This section identifies a crystal among 10 crystals that contain oxygen whose mean nearest-neighbour distance equals 2.002 Å within 0.020 Å. Each candidate is calculated in turn with PET-OMat-S in UPET 0.3.1.

The table below lists the mean atomic mass, which we know in advance for all candidates.

| candidate | mean atomic mass (u) |
|---|---|
| CrNiC2O6 (R-3) | 23.1 |
| SnO2 (Pbca) | 50.2 |
| Zn3SnO4 (P3m1) | 47.4 |
| Ba3ZrHf2O9 (P4/mmm) | 66.9 |
| Mg2GeSnO6 (Cm) | 33.6 |
| LaScBi2O6 (R3) | 69.8 |
| MgNbVO6 (Cm) | 29.3 |
| VGaO3 (R32) | 33.7 |
| LiYO2 (P2_1/c) | 32.0 |
| BaYCuRuO5 (P4mm) | 52.3 |

We select candidates using earlier results for crystals that contain oxygen, in which a higher mean atomic mass mostly accompanies a larger mean nearest-neighbour distance.

Ba3ZrHf2O9 comes first, with a calculated mean nearest-neighbour distance of 2.276 Å. The result lies above the target, which points to Zn3SnO4 with its lower mean atomic mass of 47.4 u. It yields 2.040 Å. The value exceeds the target. We therefore choose VGaO3, whose mean atomic mass is lower at 33.7 u, and obtain 1.990 Å. This makes it the crystal sought, and the search stops here.